The aim is to find the biaxial strain in the (0001) plane at which TaSnSe2S2 (P3m1) has a mean nearest-neighbour distance of 2.5683 Å, within 0.0009 Å. The runs use PBE+D3(BJ) in VASP 6.6.1. Runs can be made at -2.4, -1.6, -0.8 and 0 % only.

At −1.6 %, the first result is 2.5564 Å.

The result so far was too low. Since stretching a crystal usually moves its atoms apart, the next run used −0.8 %. It gave 2.5626 Å.

The last two runs define a straight line. It meets the target at about −0.06 %. The next run is at 0 %, the nearest setting. The result is 2.5688 Å.

The result lies within the tolerance. No further runs were needed.